**Finding the biaxial strain in the (010) plane at which BaCa3O4 (C2/m) reaches a target volume per atom**

We look for the biaxial strain in the (010) plane at which BaCa3O4 (C2/m) has a volume per atom of 14.915 Å³. A difference of 0.020 Å³ is allowed. The runs use rigid-ion Morse in LAMMPS. The choice is limited to -2.25, -1.5, -0.75 and 0 %. A run at a setting in between is not possible.

Our first calculation is at 0 %. It yields 15.176 Å³. So far the result is too high. Because stretching a crystal usually gives it more volume, the next setting is -1.5 %. It gives 14.904 Å³. That is within the tolerance, so the search stops here.